We next determine the share of N replaced by C that gives TaWN2 (Pmm2) a lattice parameter c of 4.992 Å, within 0.007 Å, through a series of MACE-MPA-0 calculations in MACE. Runs are available at 0, 25, 50, 75 and 100 % and at no other settings.

At 25 %, the starting point, the result is 5.015 Å.

This is too high, and a single run does not tell us which way to go, so we made a second run at 75 %. It gives 5.114 Å.

We had moved the wrong way, so the next run was placed at 0 %, on the other side. The result is 4.987 Å.

That result lies within the tolerance, and no further runs were needed. The search took three runs in total.